### Share of In replaced by Al as a control on the maximum zone-centre vibration frequency of YSc2In2N5 (C2/m)

I sought the share of In replaced by Al at which the maximum zone-centre vibration frequency of YSc2In2N5 (C2/m) comes to 657.2 cm⁻¹ with a tolerance of 8.0 cm⁻¹, running SevenNet-0 calculations in SevenNet 0.13.0 at several settings. Calculations are available only at the following settings: 25, 50, 75 and 100 %.

At 25 %, the starting point, the result is 600.0 cm⁻¹. I began at one end of the range of settings, and the result there was too low. All remaining candidates lie on the opposite side, so the second run uses 50 %. It gives 634.6 cm⁻¹. The straight line through the previous two results meets the target near 66 %. I chose 75 % as the closest setting and obtained 673.4 cm⁻¹. The search ends without a setting that satisfies the tolerance. I find the target of 657.2 cm⁻¹ enclosed by the results of the neighbouring settings 50 % and 75 %, yet both miss it by too much. The closest result is 673.4 cm⁻¹, for 75 %. Interpolating linearly between the two, I estimate that the target would be reached at about 65 %.